## A target maximum zone-centre phonon frequency without LO shift among crystals that contain indium

One at a time, 12 crystals that contain indium are calculated with PBEsol in the unnamed plane-wave code until one has a maximum zone-centre phonon frequency without LO shift of 225.06 cm⁻¹, within 20.00 cm⁻¹. The mean atomic mass of each candidate is already known and is listed below.

```
candidate      structure  mean atomic mass (u)
TaNbIn2O8             P2                    53
Sc3Al2InN6          C2/m                    32
In6Ni             P4/mmm                   107
InBi2N3            P-3m1                    96
AlGa2In3As6         P31m                    80
AlGa4InAs6            Cm                    73
AgInTe2            I-42d                   119
Sc4GaInN6             Pm                    37
Y2GaInN4             R3m                    52
Y3ScAl4In4N12       P3m1                    44
InCu2Au             P3m1                   110
InGaZnO4            Imma                    45
```

Earlier results for crystals that contain indium show that those with a higher mean atomic mass mostly have a lower maximum zone-centre phonon frequency without LO shift. This guides the choice here, though the rule is drawn from crystals that contain indium only. AlGa4InAs6 is calculated first and gives 348.23 cm⁻¹. That is too high, so next comes a crystal with a higher mean atomic mass: InBi2N3, at 96 u. It gives 425.81 cm⁻¹. For InBi2N3, the result moved away from the target rather than towards it. Mean atomic mass is therefore not the whole story. The search continues. Since the value is too high, AgInTe2 is chosen for its higher mean atomic mass of 119 u. Its result is 164.90 cm⁻¹. Linear estimate from the last two results: a mean atomic mass of about 114 u. The closest remaining candidate is InCu2Au, at 110 u. It gives 224.72 cm⁻¹. This is the crystal that was looked for, so the search ends here.